I want the biaxial strain in the (001) plane at which MoSi2 (I4/mmm) has a c-axis Drude plasma energy of 2.615 eV, to within 0.030 eV. To find it, I run PBEsol calculations in the unnamed plane-wave code. The settings available to me are -2.4, -1.2, 0, +1.2 and +2.4 %, and nothing in between.

I start at 0 %, which gives 2.769 eV. Too high. I need a second run to see which way to move, and at -2.4 % I obtain 3.102 eV.

A linear estimate from the last two runs puts the target at about +1.1 %. I use the nearest setting, +1.2 %, and obtain 2.625 eV. This is within the tolerance, so the search ends here after three runs.